Searching crystals that contain magnesium for a target formation energy

The question here is which of 15 crystals that contain magnesium has a formation energy of -0.821 eV/atom, within 0.090 eV/atom. We calculate the formation energy one candidate at a time, with r2SCAN+rVV10 in the unnamed plane-wave code.

The table below lists the mean atomic mass of each candidate, which is already known.

```
candidate     structure  mean atomic mass (u)
MgMnW2O8             P2                  47.9
MgZnO2           Pmn2_1                  30.4
MgSn5O6            Pmm2                  59.5
MgCdTe2           P-4m2                  98.0
MgZn4O5           I-4m2                  36.6
Mg6TeSeO12          R-3                  27.2
MgSn3O4            P4mm                  55.6
Mg2Zn4Se5S         P3m1                  61.4
Mg2ZrTiO6        P4/mmm                  28.4
MgAlGaO4           Imma                  26.4
Sr2MgNb2PbO9      P-3m1                  49.1
NaMgF3             Cmcm                  20.9
MgCdTe2           I-42d                  98.0
MgNiO3              R-3                  26.2
MgSiGe2O5          P3m1                  30.8
```

In earlier results for crystals that contain magnesium, the formation energy was mostly higher where the mean atomic mass was higher. We use that to pick the next candidate.

1. For Mg2ZrTiO6, the first candidate, we get -2.750 eV/atom.
2. Below target. Going to a higher mean atomic mass, we calculate MgCdTe2 (P-4m2) (98.0 u) and get -0.767 eV/atom.

Since the value is within the tolerance, this is the crystal the search was meant to find.